Finding the thickness of a film with (001) faces that gives Fe (bcc) a desired work function

The aim here is to find the thickness of a film with (001) faces at which Fe (bcc) has a work function of 3.891 eV to within 0.002 eV. We address this with PBE in VASP. Runs are available at 4.2, 7.1, 9.9 and 12.7 Å and at no other settings.

Beginning at 4.2 Å, we find 3.781 eV. Because the first run was already at a limit of the range and came out too low, the remaining choices all fall on one side. 9.9 Å was next in line and produced 3.887 eV. We are closer now but not there yet, so we went on to 12.7 Å and found 3.892 eV. This meets the target of 3.891 eV within the tolerance, which concludes the search.